Which of the 9 crystals that contain tin has a minimum direct gap of 0.899 eV? A result within 0.100 eV is accepted, and the minimum direct gap is obtained for each candidate separately from r2SCAN+rVV10 calculations in the unnamed code. The table below lists the mean nearest-neighbour distance of the candidates, taken from earlier calculations.

```
candidate              mean nearest-neighbour distance (Å)
HfSnS4 (P2/m)                                        2.546
SnO (Pnma)                                           2.113
Ge3SnTe2Se2 (Pm)                                     2.675
SnPbO3 (Cmcm)                                        2.157
TiSnS4 (P-3m1)                                       2.497
Si2SnO6 (C222)                                       1.644
MgSn3O4 (Cm)                                         2.074
SnSO4 (Pnma)                                         1.605
SnH22C16Br6N2F2 (P-1)                                1.327
```

The selection is guided by earlier results for crystals that contain tin, in which a larger mean nearest-neighbour distance mostly accompanies a smaller minimum direct gap. A first calculation is made for SnSO4, giving 4.610 eV. This is too high, so a crystal with a larger mean nearest-neighbour distance is taken next: Ge3SnTe2Se2, whose mean nearest-neighbour distance is 2.675 Å. It gives 0.895 eV. This result is within the tolerance of the target, so the search among the crystals is complete.